The band gap of LuAlO3 (R3c) depends on the share of Lu replaced by In. We look for the share of Lu replaced by In that gives 4.281 eV, within 0.100 eV. For this we run HSE06@PBE calculations in GPAW. The atomic positions and cells had already been relaxed with r2SCAN. Settings in between cannot be run. The allowed settings are 0, 25, 50, 75 and 100 %.

We begin with 100 %. This gives 4.034 eV. The first run sits at one end of the available settings. Its value is too low. Settings on one side remain to be tried. Next comes 75 %, with a result of 4.339 eV. 4.339 eV at 75 % is within the tolerance. The search is complete after two runs.